Calculations with PBE, run in the unnamed plane-wave code, are used to find the biaxial strain in the (0001) plane at which ZrTiPb2O6 (R3m) has a minimum direct gap of 2.80 eV to within 0.01 eV. The choice of setting is confined to -1, -0.5, 0, +0.5 and +1 %.

The first run, at −1 %, gives 2.87 eV. The search began at one end of the range, where the value came out too high. Moving to the only side left, 0 % gives 2.83 eV. The last step went the right way but not far enough, so the next run is at +1 %. It gives 2.78 eV. The straight line through the two most recent runs meets the target at about +0.60 %. At +0.5 %, the nearest setting, the result is 2.80 eV. That meets the target of 2.80 eV within the tolerance, and the search stops after four runs.